For NbN (I4_1md), I determine with PBE calculations in CP2K the biaxial strain in the (001) plane at which the mean nearest-neighbour distance comes to 2.2216 Å within 0.0020 Å. The settings available to me were -2.25, -1.5, -0.75 and 0 %, and I have no results in between.

A first calculation at 0 % results in 2.2337 Å.

At this point my result was too high. It is known that stretching a crystal usually moves its atoms apart, so the next setting I chose was -0.75 %, and it yielded 2.2214 Å.

This matches the target of 2.2216 Å within the tolerance, so I stopped the search after two runs.